Here we search 10 crystals that contain aluminium for an estimated Vickers hardness of 10.2 GPa, allowing 0.1 GPa. The calculations use PBE+D4 in CP2K 2026.2 and treat one candidate at a time. From earlier calculations, the formation energy of each candidate is already known. The values are listed below.

| candidate | formation energy (eV/atom) |
|---|---|
| Al3InSb2As2 (Amm2) | −0.1879 |
| Al2SbAs (P3m1) | −0.2205 |
| Al3AsP2 (I-4m2) | −0.5481 |
| Al2PN (Pmc2_1) | −0.9045 |
| Al3BSb2As2 (Amm2) | 0.0181 |
| Al2AsP (R3m) | −0.5085 |
| Al3SbAs2 (I-4m2) | −0.2782 |
| Al3SbAsP (Cm) | −0.3426 |
| Al3AsP2 (Imm2) | −0.5501 |
| Al2SbP (P-4m2) | −0.2756 |

To choose among the candidates, we use a trend seen in earlier results for crystals that contain aluminium: those with a higher formation energy mostly show a lower estimated Vickers hardness.

For Al3SbAs2, the first crystal we calculate, the estimated Vickers hardness is 5.5 GPa. That lies below the target, so we look for a lower formation energy. The choice is Al3AsP2 (Imm2), whose formation energy is −0.5501 eV/atom, and the result is 7.0 GPa. We are below the target, and a crystal with a lower formation energy comes next: Al2PN, at −0.9045 eV/atom. Its result is 10.2 GPa. This is close enough to the target, so we have found the crystal in question.